The question is at which pressure the mean nearest-neighbour distance of La2VRuO6 (P4/mmm) reaches 2.126 Å, within 0.001 Å. Calculations with SevenNet-l3i5 in SevenNet provide the answer. Calculations are available only at 0, 2.5, 5 and 7.5 GPa, so the search is confined to these settings.

A first run at 0 GPa produces 2.136 Å.
It is known that pressure usually brings the atoms closer together. As the result so far was too high, the search continued with 5 GPa, yielding 2.116 Å.
According to a linear estimate from the last two runs, the target lies near 2.5 GPa. At 2.5 GPa, the nearest setting available, the calculation yields 2.126 Å.
That result falls within the tolerance, which brought the search to an end.

The following table gathers all of the runs described above, arranged in the order in which they were made.

| pressure (GPa) | mean nearest-neighbour distance (Å) |
|---|---|
| 0 | 2.136 |
| 5 | 2.116 |
| 2.5 | 2.126 |